The share of Ti replaced by Ge at which TiO2 (P6_222) reaches a target lattice parameter c

We determine the share of Ti replaced by Ge at which TiO2 (P6_222) has a lattice parameter c of 5.956 Å. The tolerance is 0.020 Å. Calculations use MACE-MPA-0 as implemented in MACE. Calculations are available only at 0, 33.3, 66.7 and 100 %.

At 66.7 %, the first calculation yields 6.057 Å. This is above the target. We probe a second setting, 33.3 %, to find the trend. The result is 6.188 Å.

We draw a straight line through the last two results. It reaches the target at about 92 %. At 100 %, the nearest option, we obtain 5.942 Å. It matches 5.956 Å within the tolerance. The search ends after three runs.